# A crystal with the wanted elastic constant C44, picked from crystals that contain sulfur

Which of these 10 crystals that contain sulfur has an elastic constant C44 of 103 GPa, give or take 2 GPa? We work through them one by one with SevenNet-l3i5 runs in SevenNet.

Earlier calculations give the volume per atom for all candidates, collected in this table.

\begin{tabular}{lr}
\hline
candidate & volume per atom (Å³) \\
\hline
K2TaNbS6 (P4/mmm) & 23.1 \\
Zn4TeSeS2 (P3m1) & 23.4 \\
Li2Nb2S3O3 (R3) & 15.2 \\
MgCd2S3 (P3m1) & 25.1 \\
Zn3CdSe2S2 (P3m1) & 23.3 \\
CuInS2 (P6\_3/mmc) & 23.8 \\
Mn4SeS3 (P3m1) & 23.4 \\
Al4CSN2 (I-42m) & 12.7 \\
Sc2GaInS6 (R3) & 21.2 \\
ZnS (rock salt) & 16.8 \\
\hline
\end{tabular}

Earlier work on crystals that contain sulfur suggests a rule of thumb: where the volume per atom is larger, the elastic constant C44 is mostly lower. We follow it here. Run 1 is Li2Nb2S3O3, and the elastic constant C44 comes out as 6 GPa. That falls short. Trying a smaller volume per atom with Al4CSN2 (12.7 Å³) gives 102 GPa. Good enough. Al4CSN2 comes out at 102 GPa, so we stop here after two runs.